At which thickness of a hydrogen-capped film with (001) faces does the minimum direct gap of Si (diamond) come to 1.638 eV, within 0.060 eV? We answer this with HSE06 runs in VASP. Before these calculations, another method, PBEsol, relaxes the crystal structures. The setup allows runs at 5.4, 8.2, 10.9 and 13.6 Å and at no other settings.

First run at 5.4 Å: 2.781 eV. The value from the first run, at an end of the range, is too high. The search therefore continues on the remaining side with 10.9 Å, and the result is 1.852 eV.

Right direction, too short a step. The next run at 13.6 Å gives 1.665 eV. The value is close enough to 1.638 eV, so the search closes after three runs.